Which of 13 crystals that contain manganese has a Fermi velocity of 5.26 ×10⁵ m/s, within 0.10 ×10⁵ m/s? Candidates are calculated one by one with PBEsol in GPAW 26.7.0.

Available beforehand: mean atomic mass for every candidate.

\begin{tabular}{lrr}
\hline
candidate & structure & mean atomic mass (u) \\
\hline
Mn2CdCo & F-43m & 70 \\
Mn2TeO & P-4m2 & 63 \\
MnPt & CsCl type & 125 \\
MnAlCo2 & Heusler & 50 \\
VMn & WC type & 53 \\
MnZnSe2 & P-6m2 & 70 \\
VMnC2 & Amm2 & 32 \\
MnPdTe2 & P-3m1 & 104 \\
MnMo & CsCl type & 75 \\
MnCoNiGe & F-43m & 61 \\
NbMn & Cmmm & 74 \\
MnFeNiPt & P2/m & 91 \\
MnNiPtRu & Pmmm & 102 \\
\hline
\end{tabular}

For crystals that contain manganese, a higher mean atomic mass has mostly gone with a higher Fermi velocity in earlier results. That trend steers the selection.

1. MnMo is run first and gives 3.40 ×10⁵ m/s.
2. Result too low. Next candidate MnPdTe2, mean atomic mass 104 u, higher than before. Result 5.29 ×10⁵ m/s.

That matches the target of 5.26 ×10⁵ m/s, so this crystal is the answer. Search closed after two runs.